I search for the strain along [0001] under uniaxial stress that gives AlGaPN (P3m1) a maximum zone-centre phonon frequency without LO shift of 524.96 cm⁻¹ (tolerance 1.00 cm⁻¹), calculating with PBEsol in Quantum ESPRESSO. The settings available to me are 0, +1, +2 and +3 %, and no others.

The first setting I try is 0 %. Result: 544.49 cm⁻¹. Result of the first run too high, and that run used the extreme setting at its end of the range. So I can only move one way. +2 % gives 524.75 cm⁻¹. This is close enough to 524.96 cm⁻¹, and the search ends. From interpolation between the runs, 524.96 cm⁻¹ itself would fall at about +1.98 %.